For BaS (rock salt), the biaxial strain in the (111) plane is sought at which a volume per atom of 34.63 Å³ is obtained, with a tolerance of 0.06 Å³. All runs were carried out with revPBE in ABINIT 10.8.3. Only the settings -1.5, -0.75, 0, +0.75 and +1.5 % could be sampled in the runs.

At 0 %, a value of 34.31 Å³ is obtained. The last value was found to be too low. This points to the side of +1.5 %, because stretching a crystal usually gives it more volume, and a value of 34.92 Å³ was obtained with that setting.

Assuming a linear dependence between the last two points, the target would be reached at about +0.79 %. At +0.75 %, the nearest setting available, 34.62 Å³ is obtained. The result therefore agrees with the target of 34.63 Å³ within the tolerance, so no further runs were made. In total, three runs were required.